### Cu2ZnSnSe4 (I-4): finding the biaxial strain in the (001) plane that gives the wanted volume per atom

The volume per atom of Cu2ZnSnSe4 (I-4) should come to 22.763 Å³ (tolerance 0.020 Å³). The biaxial strain in the (001) plane is varied, and each setting is calculated with PBEsol in the unnamed plane-wave code. We can set up runs at -0.75, 0, +0.75 and +1.5 % and at no other setting.

Run 1, at 0 %, yields 22.647 Å³. Stretching a crystal usually gives it more volume. With the value too low, that points to +1.5 % as the next setting. Result: 22.882 Å³. Drawing a straight line through the two latest results points to roughly +0.74 %. At +0.75 %, the nearest setting, the value is 22.766 Å³. Target reached, and the search ends after three runs.